Matching a required effective electron mass within crystals of space group Cm

Goal: among 10 crystals of space group Cm, find one with an effective electron mass of 0.070 mₑ within 0.010 mₑ. The effective electron mass is computed with PBEsol in VASP 6.6.1 for one candidate after another. From earlier calculations I already have the minimum direct gap of every candidate. They are listed here.

| candidate | minimum direct gap (eV) |
|---|---|
| Si3GeC4 | 2.7 |
| LuAl2InO6 | 3.2 |
| Y3Al3In2N8 | 1.3 |
| Cd5SnSeS5 | 1.7 |
| MgZnHgTe3 | 0.8 |
| Mg10TeSe8S | 1.8 |
| ZnCdSi2O6 | 1.4 |
| AlGa3InN5 | 1.4 |
| Be3Cd4Te6Se | 1.2 |
| Zn3HgTe4 | 0.6 |

Among crystals of space group Cm, a larger minimum direct gap has mostly gone with a larger effective electron mass in earlier results, so I chose the next candidate on that basis.

Starting with Mg10TeSe8S, I obtain an effective electron mass of 0.190 mₑ. Above the target, so next comes Be3Cd4Te6Se, whose minimum direct gap is smaller at 1.2 eV. It gives 0.129 mₑ. From the last two runs, a straight line reaches the target at a minimum direct gap of about 0.6 eV. I took Zn3HgTe4 (0.6 eV), the nearest one left, and got 0.054 mₑ. A linear estimate from the last two results points to a minimum direct gap near 0.7 eV. The closest remaining crystal is MgZnHgTe3, at 0.8 eV, which gives 0.067 mₑ. This crystal meets the criterion, so I stopped after four runs.